Calculations with PBEsol in the unnamed code serve to locate the biaxial strain in the (010) plane at which Zr2Cu (C2/m) reaches a mean nearest-neighbour distance of 2.623 Å, within 0.002 Å. The available settings were limited to -3.6, -2.4, -1.2 and 0 %.

A first run is made at -2.4 % and gives 2.609 Å.

It is known that stretching a crystal usually moves its atoms apart. With the current value too low, this points to -1.2 %, and the result there is 2.622 Å.

That result lies close enough to 2.623 Å, so no further run is needed.